Selecting one of the crystals that contain selenium by its elastic constant C13

Out of 10 crystals that contain selenium, I want one whose elastic constant C13 comes to 14 GPa within 1 GPa. The calculations use SevenNet-l3i5 in SevenNet 0.13.0, and I do them for one candidate at a time. The table below lists the volume per atom of each candidate from earlier calculations.

```
candidate,volume per atom (Å³)
Mg2Cd2SeS3 (P3m1),25.532
Sn2Te3Se (R-3m),33.782
GeSeS (P4/mbm),21.947
TlBiSeS (P4/mmm),27.601
GaInSe3 (R-3c),25.112
Ge2SeS (R-3m),21.575
Al3GaSe6 (R-3),22.181
Zn4SeS3 (P3m1),21.125
Cd5PbSe3S3 (P3m1),29.606
LiGa2CuSe4 (I-4),23.189
```

Earlier results for crystals that contain selenium show that those with a larger volume per atom mostly have a lower elastic constant C13. This relation guides the choice among the candidates. The first calculation, for LiGa2CuSe4, gives an elastic constant C13 of 36 GPa. The value lies above the target, which points to a larger volume per atom. The next candidate is Cd5PbSe3S3, with 29.606 Å³, and it yields 34 GPa. That is too high, so the next candidate should have a larger volume per atom. I chose Sn2Te3Se, whose volume per atom is 33.782 Å³. It gives 12 GPa. After three runs, I have no candidate to propose. The results and the rule I followed point to a volume per atom between 29.606 Å³ and 33.782 Å³ for the wanted crystal, yet every untried candidate lies outside that range. Of the crystals computed, Sn2Te3Se came closest, with 12 GPa.